Among 13 films with (001) faces, a crystal with an ionisation energy of 9.45 eV, within 0.10 eV, was sought. Candidates were calculated one after another with r2SCAN in the unnamed plane-wave code. Earlier calculations had already given the mean nearest-neighbour distance of every candidate. These values were as follows.

```
candidate      crystal structure    film  mean nearest-neighbour distance (Å)
ScN(001)               rock salt  15.8 Å                               2.2115
CO2(001)                P4_12_12   4.2 Å                               1.2861
MgTe(001)              rock salt  14.9 Å                               2.9104
SrHfO3(001)                 Pnma  11.5 Å                               2.1098
Ag2SeO4(001)                Fddd   9.4 Å                               1.8631
TiO2(001)               I4_1/amd  19.4 Å                               1.9317
RbF(001)               rock salt   8.6 Å                               2.7874
BaO2(001)                 I4/mmm  13.7 Å                               1.8782
Mg3Zn2O5(001)               Immm  15.1 Å                               2.0681
LaBiO4(001)                 C2/c   4.1 Å                               2.1471
RuWO4(001)               P-42_1m  11.3 Å                               1.8741
HfGeO4(001)               I4_1/a   5.3 Å                               1.8263
MgSiO3(001)                 C2/m  11.1 Å                               1.6873
```

The choice of candidates followed earlier results for films with (001) faces, in which a larger mean nearest-neighbour distance mostly came with a lower ionisation energy. The search started with Mg3Zn2O5(001), for which the result was 5.94 eV. This was too low, so a crystal with a smaller mean nearest-neighbour distance came next: CO2(001), with 1.2861 Å. It gave 9.41 eV. This crystal met the tolerance, and the search stopped after two runs.